Question: which share of Li replaced by Na brings the Young's modulus of LiLuRhSb (F-43m) to 139 GPa, within 1 GPa? Method: PBEsol in the unnamed code. No setting other than 0, 33.3, 66.7 and 100 % is open for a run.

At 66.7 %, the first result is 129 GPa.

This falls short of the target. To learn which way the value moves, the next run is at 33.3 %. The result is 139 GPa. This lies close enough to the target of 139 GPa. The search stops after two runs.